Goal: among 14 crystals that contain indium, one with an elastic constant C12 of 86 GPa, within 3 GPa. Candidates run one by one with PET-MAD-S 1.6 in UPET.

The volume per atom of each candidate is known from earlier calculations.

```
candidate    structure  volume per atom (Å³)
InAgAuSn          P3m1                22.871
GaInSe3       P6_3/mmc                24.893
Al2In4As3N3       P3m1                19.601
LuAlIn2         P4/mmm                21.637
Sc3InN4          Pm-3m                11.657
BeInAs        P6_3/mmc                21.210
Al3In2SbAs4        R3m                26.319
AlIn4Sb3P2         R3m                29.995
ScAl2InN4         R-3m                10.071
LiIn2Cd          F-43m                22.350
InC          rock salt                13.704
LiIn2Rh        Heusler                16.834
LaIn         CsCl type                30.517
InCuAu2         P4/mmm                16.958
```

In earlier results for crystals that contain indium, the elastic constant C12 is mostly lower when the volume per atom is larger. This is used to pick candidates.

1. Run 1 is Al3In2SbAs4, with elastic constant C12 at 40 GPa.
2. The value lies below the target, and a candidate with a smaller volume per atom is taken: LiIn2Rh (16.834 Å³), which gives 85 GPa.

This crystal meets the target of 86 GPa within tolerance. Search ends.